At what biaxial strain in the (001) plane does the maximum zone-centre phonon frequency without LO shift of RuAs2 (Pnnm) come to 298.35 cm⁻¹, within 1.00 cm⁻¹? I answered this with PBEsol calculations in Quantum ESPRESSO 7.5. The calculations were limited to the settings 0, +0.8, +1.6 and +2.4 %. Any answer therefore refers to one of these values rather than to a point in between.

The first run, at 0 %, gives 305.82 cm⁻¹. The first run used the setting at one end of the available range, and the value it gave was too high. This meant that only the settings on one side of it were left to try, so the next run used +1.6 %, which gave 290.94 cm⁻¹. A straight line through the last two runs reaches the target at about +0.80 %. The nearest available setting is +0.8 %, which gives 298.36 cm⁻¹. The result is within the tolerance of the target, so the search finished after three runs.